Which of the 8 crystals of three elements reaches an effective electron mass of 0.61 mₑ, within 0.02 mₑ, follows from calculations with rSCAN in VASP 6.6.1, run for one candidate at a time. The crystal structures come from an earlier relaxation with a different method, r2SCAN+D3(BJ). Earlier calculations give the minimum direct gap of each candidate, as the following table lists.

```
candidate  structure  minimum direct gap (eV)
Hf3Se5S           R3                      1.6
Bi6Te7Se2       C2/m                      0.7
NbCl3O      P4_2/mnm                      2.8
Hf2TiS6         C2/m                      0.8
MgSn5O6           Pm                      2.1
Hf2SnS6         C2/m                      1.7
Sb6Te7Se2       C2/m                      0.3
Sb4Se3S3      P2_1/m                      1.2
```

In earlier results for crystals of three elements, the effective electron mass is mostly larger when the minimum direct gap is larger. The candidates are chosen with this in mind. Sb6Te7Se2 comes first and gives 0.13 mₑ. Since the value lies below the target, the search picks Hf2SnS6, whose minimum direct gap of 1.7 eV is larger. It gives 0.60 mₑ. The search ends here, after two runs, with this crystal as the answer.